Setting the band gap of Rb2Se (antifluorite) by pressure

I ran HSE06 in VASP 6.6.1 to find the pressure at which Rb2Se (antifluorite) reaches a band gap of 2.99 eV. The tolerance was 0.01 eV. The crystal structures had been relaxed beforehand with PBEsol, a different method from the one used here. The runs are limited to 0, 0.5, 1 and 2 GPa.

The first run, at 0 GPa, gives 2.77 eV. Since the first run already used a setting at the end of the range, there was nowhere to go but back. Its value had been too low. I moved to 0.5 GPa. That run gives 2.83 eV.

A straight line through the last two runs reaches the target at about 1.83 GPa. The nearest available setting is 2 GPa, which gives 2.99 eV. This one is within the tolerance. The search is finished.

I have put every run in the table below, in order.

\begin{tabular}{lr}
\hline
pressure (GPa) & band gap (eV) \\
\hline
0 & 2.77 \\
0.5 & 2.83 \\
2 & 2.99 \\
\hline
\end{tabular}